We determine the share of Mg replaced by Hf for which the longitudinal speed of sound of MgB2 (P6/mmm) equals 8.356 km/s within 0.200 km/s, and we do so by running PET-OMAD-S calculations in UPET 0.3.1. We can only run the calculations at 0, 33.3, 66.7 and 100 %.

At 100 %, our first run yields 6.656 km/s. I start at one end of the range, and the result falls short. This leaves settings on one side only. With 33.3 %, the value becomes 8.350 km/s. Since the value is within the tolerance, the search ends.